**Biaxial strain in the (010) plane as a control parameter for the band gap of ZnCd2Te3 (Cmc2_1)**

The target is a band gap of 2.21 eV for ZnCd2Te3 (Cmc2_1), within 0.01 eV. The corresponding biaxial strain in the (010) plane is located by a sequence of PBE0@PBE calculations in GPAW. All values refer to crystal structures that had been relaxed with PBEsol in an earlier step. Calculations can be carried out only at -1, 0, +1 and +2 %.

At 0 %, the first calculation yields 2.32 eV.

The first result lies above the target, but the direction in which to proceed cannot be inferred from one run. At +2 %, the value is 2.09 eV.

Linear estimation from the last two results places the target near +1.0 %. The closest setting available is +1 %, where the value is 2.21 eV.

With this result inside the tolerance, the search ends.